Finding a crystal with a given elastic constant C11 among crystals of space group P-43m

We search 11 crystals of space group P-43m for a crystal whose elastic constant C11 is 61.93 GPa to within 4.00 GPa. Each candidate is calculated separately with PBEsol, using GPAW.

The table below gives the formation energy for each candidate, taken from earlier calculations.

| candidate | formation energy (eV/atom) |
|---|---|
| Ge7C | 0.30 |
| GaAl3As4 | −0.40 |
| Sn5C3 | 0.94 |
| Mg3Ag2Se4 | −0.76 |
| Zn3CdSe4 | −0.63 |
| Tl4SnS4 | −0.29 |
| Ge7Sn | 0.03 |
| K4SnS4 | −0.98 |
| Cs4SnS4 | −1.03 |
| Ge3C5 | 0.68 |
| Zn4Te3Se | −0.45 |

Earlier results for crystals of space group P-43m show that those with a higher formation energy mostly have a higher elastic constant C11, and we use this to guide the choice. Cs4SnS4 is the first candidate. Its result is 26.80 GPa. The value is too low. K4SnS4, whose formation energy is higher at −0.98 eV/atom, comes next and gives 35.11 GPa. The result lies below the target, so we pick Mg3Ag2Se4, whose formation energy of −0.76 eV/atom is higher. Its result is 64.44 GPa. This matches the target of 61.93 GPa within the tolerance, so this crystal is the one we were looking for, found after three runs.